# Adjusting the density of YSc4N5 (Immm) by varying the share of Sc replaced by Al

To determine the share of Sc replaced by Al at which YSc4N5 (Immm) attains a density of 4.68 g/cm³, within 0.01 g/cm³, a series of PBEsol calculations was carried out in VASP 6.6.1. Calculations are available only at 0, 25, 50, 75 and 100 %, so the search is confined to these settings.

At 75 %, the initial run yields 4.59 g/cm³.
The value is too low, but the direction of the required change is not yet known. A calculation at 100 % gives 4.58 g/cm³.
The value moved away from the target, and the search therefore turns to 50 %, on the opposite side, yielding 4.61 g/cm³.
A further step in the same direction, to 0 %, yields 4.75 g/cm³.
Drawing a straight line through the last two points suggests a setting of about 25 %. The calculation at 25 %, the nearest possible value, gives 4.69 g/cm³.
This lies within the tolerance, and the search ended there.